**Search over biaxial strain in the (001) plane for a target band gap in SnS (Pnma)**

The aim is to find the biaxial strain in the (001) plane for which SnS (Pnma) has a band gap of 1.30 eV, with a tolerance of 0.02 eV. Each run is a calculation with G0W0@r2SCAN in VASP. The structures used here are not relaxed with the same method. They were relaxed earlier with HSE06. Calculations are available only at the following settings: -3, -1.5, 0, +1.5 and +3 %.

We start at 0 %, which gives 1.44 eV.

Too high. Since one point says nothing about the direction, we make a second run at -3 %, which gives 1.29 eV.

With this result the target of 1.30 eV is met, and the search ends.